This section describes a search among 10 crystals of space group P2_12_12 for a lattice parameter c of 5.426 Å, with a tolerance of 0.010 Å. Calculations are performed with r2SCAN in VASP 6.6.1, one candidate at a time. The mean atomic mass of each candidate is already known and is listed in the following table.

```
candidate  mean atomic mass (u)
CaBrCl                       52
NbAlO4                       31
HfTiO4                       48
ZrNbO4                       41
SnSiO4                       35
HfNbO4                       56
ZrHfO4                       56
HfVO4                        49
ZrSiO4                       31
HfSnO4                       60
```

In earlier results for crystals of space group P2_12_12, the lattice parameter c is mostly larger when the mean atomic mass is higher. The selection of candidates is based on this. As the first candidate, HfVO4 is calculated, and its lattice parameter c comes out as 5.572 Å. The last result exceeds the target. A candidate with a lower mean atomic mass is therefore calculated: HfTiO4 (48 u), which yields 5.624 Å. The calculation of HfTiO4 does not follow the rule of thumb, as the result moved away from the target. Other factors besides the mean atomic mass are thus involved, and the search continues. A lower mean atomic mass is sought in the next candidate because the last result lies above the target. This leads to ZrNbO4, with 41 u, which gives 5.735 Å. The result for ZrNbO4 moved away from the target, contrary to the rule of thumb, which shows that the mean atomic mass is not the only factor. The search is continued. A lower mean atomic mass is sought in the next candidate because the last result lies above the target. This leads to SnSiO4, with 35 u, which gives 5.424 Å. The target is thereby met within the tolerance, and this crystal is taken as the one looked for.